## Strain along [0001] under uniaxial stress required for a target volume per atom of Hf4WC5 (R-3m)

Target: a volume per atom of 11.84 Å³ for Hf4WC5 (R-3m), within 0.01 Å³, set by strain along [0001] under uniaxial stress. Runs use PBEsol in VASP. The choice of setting is restricted to 0, +0.8, +1.6 and +2.4 %.

Starting at 0 % gives 11.74 Å³. With the value too low and given that stretching a crystal usually gives it more volume, the next run uses +0.8 %. It gives 11.79 Å³. A linear estimate from the last two runs puts the target near +1.60 %. The closest setting available is +1.6 %, which gives 11.84 Å³. This meets the target within the tolerance, and no further runs are needed.

All runs described above, in order of execution:

```
strain (%),volume per atom (Å³)
0,11.74
0.8,11.79
1.6,11.84
```